# Matching a target maximum zone-centre phonon frequency without LO shift within a set of crystals that contain zirconium

Which of 14 crystals that contain zirconium has a maximum zone-centre phonon frequency without LO shift of 726 cm⁻¹, to within 20 cm⁻¹? To answer this, the maximum zone-centre phonon frequency without LO shift is calculated candidate by candidate with SevenNet-0+D3(BJ), using SevenNet 0.13.0.

Earlier calculations provide the mean nearest-neighbour distance for every candidate, and these values are collected in the table below.

| candidate | structure | mean nearest-neighbour distance (Å) |
|---|---|---|
| Mg4Zr2SiSnN8 | P1 | 1.9733 |
| ZrGeO4 | Cmmm | 1.9442 |
| CaSc2ZrO6 | P4/mmm | 2.1323 |
| Sr2ZrPbO6 | Amm2 | 2.1927 |
| ZrSiN2O | Cc | 1.7357 |
| Sr2ZrSnO6 | Amm2 | 2.1959 |
| ZrPdGe | half-Heusler | 2.6438 |
| ZrHf2S6 | R-3 | 2.5386 |
| La2ZrPbO6 | P2_1/c | 2.2255 |
| ZrTiPb2O6 | P4/mmm | 2.1583 |
| Zr3HfS8 | I-42m | 2.5782 |
| NaZr2BiO6 | P4/mmm | 2.2258 |
| ZrGeO4 | R-3m | 2.0465 |
| ZrTiN2Cl2 | Pmm2 | 2.2122 |

For crystals that contain zirconium, earlier results indicate that a larger mean nearest-neighbour distance mostly comes with a lower maximum zone-centre phonon frequency without LO shift, so the next candidate is picked accordingly. We begin with La2ZrPbO6, and the calculation gives 665 cm⁻¹. This is too low, so the next candidate should have a smaller mean nearest-neighbour distance. We choose ZrTiPb2O6, whose mean nearest-neighbour distance is 2.1583 Å, and obtain 736 cm⁻¹. The search thus ends with ZrTiPb2O6, whose value of 736 cm⁻¹ meets the target within the tolerance. It took two runs.